The task is to find the share of Ga replaced by Al at which ScGa3In2N6 (Cm) has a formation energy of -0.474 eV/atom, to within 0.020 eV/atom. Calculations with PET-OMat-S, run in UPET, are used for this. For this question, the available settings are 0, 33.3, 66.7 and 100 % only.

The first run, at 100 %, gives -0.925 eV/atom.
Since the first run sat at the end of the available range and fell short of the target, the remaining candidates all lie on one side. 33.3 % is taken next and yields -0.626 eV/atom.
The direction was right, but the value is still short of the target. A run further along, at 0 %, gives -0.476 eV/atom.
The target is reached within the tolerance after three runs, and the search ends here.